## ZrTiO4 (Pmma): share of Ti replaced by Sn required for a specified lattice parameter c

The task is to find the share of Ti replaced by Sn at which the lattice parameter c of ZrTiO4 (Pmma) reaches 13.44 Å, within 0.01 Å. Each run is an r2SCAN calculation in the unnamed code. Calculations can be performed at 0, 25, 50, 75 and 100 % only.

The first run, at 50 %, gives 13.49 Å. The result lies above the target. To find the direction, a second run at 75 % is needed, and it gives 13.56 Å. Drawing a straight line through the last two results puts the target near 32 %. The next run uses 25 % and gives 13.44 Å. This value is close enough to the target, and the search stops here.